To find the biaxial strain in the (001) plane that brings the density of GeSnO4 (P2_1/c) to 6.486 g/cm³ (within 0.010 g/cm³), I ran a series of rigid-ion Morse calculations with LAMMPS 22 Jul 2025. Only the following settings are available for the runs: 0, +1, +2 and +3 %.

A first calculation at 0 % comes out at 6.654 g/cm³. At this point the result is too high. The physics helps here: stretching a crystal usually lowers its density. So +1 % is the sensible next step, and it returns 6.568 g/cm³.

The linear estimate through the last two runs is about +2.0 %. Running the nearest setting, +2 %, gives 6.481 g/cm³. That meets the target within the tolerance, and the search ends here.

Below is a summary of every calculation mentioned above, listed in the order it was done.

```
strain (%)	density (g/cm³)
0	6.654
1	6.568
2	6.481
```